The task is to find, among 12 crystals that contain tellurium, a crystal with a volume per atom of 30.155 Å³ within 0.300 Å³. We calculate one candidate after another with SevenNet-0, using SevenNet 0.13.0.

The table below lists the known mean atomic mass of each candidate.

```
candidate,structure,mean atomic mass (u)
Y2Te2O,P-6m2,90
MgSn3PbTe2Se3,Cm,108
Sn2TeSe,R-3m,111
Cd2Pb3TeSe4,Cm,129
Pb4Te2SeS,C2/m,149
CuAsTe2,P-4m2,98
AlGaTe3,C2/m,96
ZnCd2TeSe2,Imm2,96
Ba2TeO5,C2/c,60
Zn4TeSe2S,Pmm2,72
MgCdTeS,P3m1,74
ZnCd2Te3,Imm2,112
```

For crystals that contain tellurium, earlier results link a higher mean atomic mass to a larger volume per atom in most cases, and this guides the choice.

Our first calculation treats Zn4TeSe2S and gives a volume per atom of 24.106 Å³. This is below the target, so we pick a crystal with a higher mean atomic mass next: MgSn3PbTe2Se3, with a mean atomic mass of 108 u. It gives 29.209 Å³. From a linear estimate based on the last two results, we expect the target near a mean atomic mass of 115 u. The nearest remaining candidate is ZnCd2Te3, at 112 u, which yields 33.970 Å³. This is above the target, so we pick a crystal with a lower mean atomic mass next: Sn2TeSe, with a mean atomic mass of 111 u. It gives 30.197 Å³. The search stops here, after four runs, because this crystal meets the target closely enough.